### Which pressure gives TiB2 (P6/mmm) the change in volume per atom we want?

Using PBE in CP2K, I look for the pressure at which the change in volume per atom of TiB2 (P6/mmm) equals −3.03 %, within 0.20 %. I can only run the calculations at 4, 8, 12 and 16 GPa, so the answer must be picked from these settings.

My first run, at 12 GPa, gives −4.31 %. Since the result is too low and one run shows no direction, I add a run at 8 GPa. It gives −2.97 %. That is within the tolerance, which ends the search.